Which of these 12 crystals that contain fluorine reaches a band gap of 6.4 eV (within 0.2 eV)? We check one candidate after another with MS2 calculations in GPAW 26.7.0. These calculations start from structures that had already been relaxed with r2SCAN. We already have the mean atomic mass for each candidate, so we list it here:

| candidate | mean atomic mass (u) |
|---|---|
| YAlF6 (P4/mmm) | 28.73 |
| RbMnF3 (cubic perovskite) | 39.48 |
| NaLiMg2F6 (Amm2) | 19.25 |
| SbF3 (Fm-3m) | 44.69 |
| CsRb2ScF6 (I4/m) | 46.28 |
| BaLiF3 (cubic perovskite) | 40.25 |
| InF3 (R-3c) | 42.95 |
| CsScTl2F6 (I4/m) | 70.06 |
| CsRbAg2F6 (I422) | 54.81 |
| K2SnPbF6 (P4/mmm) | 51.81 |
| Tl2SnF6 (Fm-3m) | 71.27 |
| YF3 (Fm-3m) | 36.48 |

The choice is guided by a trend seen in earlier results for crystals that contain fluorine: the ones with a higher mean atomic mass mostly have a smaller band gap.

Starting with SbF3, we get 3.7 eV. To bring the value up, we choose a crystal with a lower mean atomic mass, namely NaLiMg2F6 (19.25 u). The result is 7.6 eV. From the last two results, a straight line suggests a mean atomic mass of about 27.08 u. Among the remaining crystals, YAlF6 with 28.73 u is closest. It gives 6.9 eV. A linear estimate based on the last two results lands at a mean atomic mass of about 35.50 u. The nearest remaining candidate, YF3 (36.48 u), gives 6.3 eV. The result falls inside the tolerance, so this crystal is the one we were after.